**Search over pressure for a chosen lattice parameter c in SrLi2SnS4 (I-42m)**

Question: at which pressure does the lattice parameter c of SrLi2SnS4 (I-42m) reach 7.809 Å, within 0.010 Å? Answered by calculations with r2SCAN in the unnamed code. Available settings for the runs: 0, 1, 2 and 3 GPa. No other values can be run.

Initial setting 0 GPa. Result: 8.008 Å.

Current value: too high. Since pressure usually shortens the lattice parameters, the next setting is 2 GPa. Result: 7.808 Å.

That meets the target: at 2 GPa, 7.808 Å, after two runs.